We search 15 sheets that contain indium for one with an energy above the bulk of 0.37 J/m². A deviation of up to 0.01 J/m² is accepted. Each candidate is calculated in turn with PBE+D3(BJ) in VASP. The table below gives the mean nearest-neighbour distance for each candidate. These values come from earlier calculations.

```
candidate             form  mean nearest-neighbour distance (Å)
Al2In2Te3Se3      2 layers                                2.604
In3TeSeS          2 layers                                2.636
GaIn3Se3S         2 layers                                2.540
GaIn3Se4          2 layers                                2.588
GaIn3Te2Se2       2 layers                                2.656
InAgCl4           2 layers                                2.558
Al2GaInSe6    single layer                                2.437
GaIn3TeSe3    single layer                                2.614
InBiTeSe2     single layer                                2.848
In3Te4        single layer                                2.937
In2Sb2Te3Se3      2 layers                                2.826
InSb3Te6      single layer                                2.985
In2Sb2Te3S3   single layer                                2.720
GaIn2Te4      single layer                                2.778
In2TeSe       single layer                                2.755
```

Earlier results for sheets that contain indium help here. In them, mean nearest-neighbour distance and energy above the bulk mostly increase together. The choice of candidate follows from this.

First, InBiTeSe2 is calculated. Its energy above the bulk is 0.40 J/m². This result is too high. A crystal with a smaller mean nearest-neighbour distance is tried next. That is GaIn2Te4, with a mean nearest-neighbour distance of 2.778 Å. It gives 0.36 J/m². The value meets the target of 0.37 J/m². The search ends with this crystal.